### Screening crystals of space group P-3m1 for a chosen mean nearest-neighbour distance

To find the crystal among 12 crystals of space group P-3m1 whose mean nearest-neighbour distance is 2.6570 Å, within 0.0200 Å, the candidates were calculated one by one with LAMMPS 22 Jul 2025 at the rigid-ion Morse level.

Each candidate is listed below together with its mean atomic mass, which was known in advance.

```
candidate     mean atomic mass (u)
Ca5ZnO6                       30.1
ZnCu2SnO4                     46.9
MgNi2O3                       31.6
Ca3ZrTi2O9                    30.1
Ba2SrZrTi2O9                  46.2
Ba2SrZr3O9                    52.0
Mg3ZnO4                       25.3
Ba2SrO3                       68.4
Mg5ZnO6                       23.6
Ba3ZrTi2O9                    49.5
BaSr2Ti3O9                    40.0
TiSi3O8                       21.7
```

For crystals of space group P-3m1, earlier results indicate that a higher mean atomic mass usually goes together with a larger mean nearest-neighbour distance. This helped in deciding which candidate to try.

The search begins with TiSi3O8, for which the calculation gives 1.6406 Å. The result is too low, which points to a higher mean atomic mass. The next candidate is therefore Ba2SrO3, with a mean atomic mass of 68.4 u, and it gives 2.6702 Å. This is close enough to the target of 2.6570 Å, so this crystal is the one that was sought, found after two runs.